# Finding a target effective electron mass among crystals that contain tin

Which of 11 crystals that contain tin has an effective electron mass of 0.368 mₑ, within 0.010 mₑ? The effective electron mass is calculated with PBEsol in VASP, one candidate at a time. The band gap of each candidate is known from earlier calculations. The values are listed below.

```
candidate	structure	band gap (eV)
GeSnSe3S	P1	1.3
Sn5PbC6	P3m1	0.4
SrSn2PbO6	Pmm2	1.3
SiGeSn2Se4S4	C2	1.6
Si2SnCO8	Immm	2.7
SrCdSn2P4	I-4	0.3
Ge3Sn3N8	C2	0.6
Ba3Nb2SnO9	P6_3/mmc	1.8
K3Ba2NaSn2O8	P1	1.6
HfSnO4	I4_1/a	3.0
Sn2SO3	R-3m	1.8
```

Among crystals that contain tin, earlier results link a larger band gap to a larger effective electron mass in most cases. This guides the search.

For GeSnSe3S, the first candidate, the effective electron mass is 0.218 mₑ.

The result is too low. We turn to a larger band gap and choose Sn2SO3 (1.8 eV). It yields 0.286 mₑ.

By a straight line through the last two results, the target needs a band gap of about 2.4 eV. We pick Si2SnCO8, whose band gap of 2.7 eV is closest. It gives 0.370 mₑ.

Si2SnCO8 gives 0.370 mₑ, which meets the target of 0.368 mₑ.